This brief records a search for the biaxial strain in the (001) plane that brings the minimum direct gap of BaSr2Sn3O9 (P4/mmm) to 1.693 eV, to within 0.030 eV, using PBEsol as implemented in SIESTA 5.4.2. Only the settings -1.6, -0.8, 0, +0.8 and +1.6 % are accessible to the calculations.

The first run, at 0 %, gives 1.555 eV. A second run is needed to find the direction, the first value being too low. It is made at +0.8 % and gives 1.412 eV. A linear estimate from the last two results places the target near -0.77 %. At -0.8 %, the closest setting available, the value is 1.700 eV. The value is sufficiently close to the target of 1.693 eV, and the search is complete after three runs.